Finding the pressure at which MgZnCd2S4 (Pmmm) reaches a wanted lattice parameter b

Using the unnamed code with PBE, we search for the pressure at which the lattice parameter b of MgZnCd2S4 (Pmmm) equals 5.36 Å, allowing 0.01 Å. Runs can be performed at 0, 3, 6 and 9 GPa, but not at any intermediate setting.

A first run at 6 GPa gives 5.24 Å.

Given that pressure usually shortens the lattice parameters, we step from a result that is too low to 0 GPa. There we find 5.36 Å. This matches the target of 5.36 Å within the tolerance, so the search ends.